I wanted one of 13 crystals of space group P4_2/mnm that contain oxygen with a formation energy of -2.7276 eV/atom, within 0.0900 eV/atom. The candidates were calculated one by one with SevenNet-l3i5 in SevenNet. The table below lists the volume per atom of each candidate, as known from earlier calculations.

| candidate | volume per atom (Å³) |
|---|---|
| BeO | 7.29 |
| TiO2 | 10.70 |
| CdO | 17.90 |
| CuBi2O6 | 13.48 |
| Ta2CdO6 | 12.82 |
| Ta2ZnO6 | 11.88 |
| HgBi2O6 | 15.04 |
| NbO2 | 12.23 |
| MgSb2O6 | 11.65 |
| MgTa2O6 | 11.76 |
| Na3AgO3 | 15.28 |
| Ta2CuO6 | 11.73 |
| MgBi2O6 | 13.41 |

Among crystals of space group P4_2/mnm that contain oxygen, the earlier data show volume per atom and formation energy mostly rising together: a larger volume per atom usually means a higher formation energy. The choice of candidates follows that.

I started with Ta2CdO6, which gives -2.4627 eV/atom. That's too high, so next is a crystal with a smaller volume per atom: Ta2ZnO6, at 11.88 Å³. It gives -2.5238 eV/atom. Since the result is above the target, I picked a crystal with a smaller volume per atom, MgSb2O6 with 11.65 Å³, and got -1.7577 eV/atom. MgSb2O6 went in the opposite direction to what the volume per atom suggested, so the volume per atom is only a rough guide. Since the result is above the target, I picked a crystal with a smaller volume per atom, BeO with 7.29 Å³, and got -2.7445 eV/atom. It's within the tolerance, so this is the one. Total: four runs.